**Search over biaxial strain in the (0001) plane for a chosen density in GaInS2 (P-6m2)**

Runs with r2SCAN+rVV10 in VASP are used to find the biaxial strain in the (0001) plane at which GaInS2 (P-6m2) has a density of 4.233 g/cm³, to within 0.010 g/cm³. Calculations are available only at the following settings: 0, +1.5, +3 and +4.5 %.

The search begins at 0 %, which gives 4.325 g/cm³. It is known that stretching a crystal usually lowers its density. With the current value too high, the next run therefore uses +1.5 % and returns 4.235 g/cm³. The result agrees with the target of 4.233 g/cm³ within the tolerance, so the search stops here.